The question was which pressure brings the lattice parameter b of CoNiB (Fmmm) to 6.883 Å, give or take 0.005 Å. I answered it with PBEsol runs in VASP 6.6.1. We can only run it at 0, 4, 8 and 16 GPa.

I started at 0 GPa. That gave 6.935 Å.

The value is too high. From physics, pressure usually shortens the lattice parameters. So the next run uses 8 GPa. The result is 6.884 Å.

This lies within the tolerance of the target. The search took two runs.